# Which of the crystals of space group P-3m1 has the wanted shear modulus

Question: which of 16 crystals of space group P-3m1 has a shear modulus of 104 GPa, within 4 GPa? The shear modulus is calculated with MACE-MPA-0+D3(BJ) in MACE, one candidate at a time. Earlier calculations give the formation energy of each candidate:

| candidate | formation energy (eV/atom) |
|---|---|
| Cd3H4O5 | -1.2059 |
| LaIn2PO6 | -1.8092 |
| SiSn3Se8 | -0.3659 |
| MoSeS | -0.8294 |
| BaSr2ZrTi2O9 | -3.3813 |
| In2CdSnO6 | -1.5582 |
| K3TaSb2O9 | -2.1706 |
| CaMg2As2 | -0.9683 |
| NaLiS2 | -0.9762 |
| Sn5Se2S8 | -0.5172 |
| Ba3Hf2TiO9 | -3.5158 |
| Ba2Ti3PbO9 | -3.0473 |
| GaInTeSe | -0.3778 |
| LaIn2AsO6 | -1.9464 |
| SrCa2Te3 | -1.7197 |
| BaHfAs2O8 | -2.3916 |

For crystals of space group P-3m1, earlier results indicate that the shear modulus is mostly lower where the formation energy is higher. The search uses this to decide which candidate to try. Starting with CaMg2As2 gives a shear modulus of 38 GPa. Too low. Next is a crystal with a lower formation energy, Ba2Ti3PbO9 at -3.0473 eV/atom. Result: 104 GPa. This crystal meets the target. Done.